## Adjusting strain along [100] under uniaxial stress to reach a set density for Sc4AlN5 (I4/mmm)

Runs with PBE in VASP 6.6.1 are used to locate the strain along [100] under uniaxial stress at which the density of Sc4AlN5 (I4/mmm) equals 4.17 g/cm³, within 0.01 g/cm³. Settings that can be run are limited to -2, -1, 0, +1 and +2 %.

Starting at -2 %, the result is 4.22 g/cm³. The value is too high. Stretching a crystal usually lowers its density, so the search moves to -1 %, which gives 4.20 g/cm³. Right direction, too short a step. Run at 0 %: 4.17 g/cm³. The target was 4.17 g/cm³, and this result is within tolerance. Done.